Finding the strain along [010] under uniaxial stress that gives ZnSiO3 (C2/m) the wanted density

At which strain along [010] under uniaxial stress does the density of ZnSiO3 (C2/m) reach 4.721 g/cm³, within 0.004 g/cm³? I answer this question with MACE-MPA-0 calculations in MACE. For this question, I am limited to 0, +1, +2 and +3 %.

I start with a run at 0 % and obtain 4.750 g/cm³. My result is too high at this point. Since stretching a crystal usually lowers its density, the next setting should be +2 %. It gives 4.693 g/cm³. From the last two runs, a straight line suggests about +1.0 %. I take +1 %, the nearest available setting, which gives 4.722 g/cm³. With this I have reached 4.721 g/cm³ within the tolerance, after three runs in all.